Finding the biaxial strain in the (0001) plane at which AlInO3 (R3c) reaches a target band gap

The question for AlInO3 (R3c) is this: at which biaxial strain in the (0001) plane does its band gap come to 4.349 eV, within 0.009 eV? Calculations with PBE0@PBE in GPAW 26.7.0 will tell us. The geometries entering these calculations come from a prior relaxation with PBE. Here the choice is limited: a run can be performed at 0, +0.5, +1 and +1.5 %, and at no other setting.

We begin at 0 %, where the calculation yields 4.534 eV. The first run was made at one end of the range of settings, and its value came out too high. Only settings on one side of it are left to try, so we turn next to +0.5 %, which gives 4.478 eV.

Fitting a straight line to the last two points, we expect the target at about +1.65 %, so the next run is at +1.5 %, the nearest available setting. It yields 4.355 eV. That falls within the tolerance, so no further runs are needed, and the search is complete after three runs.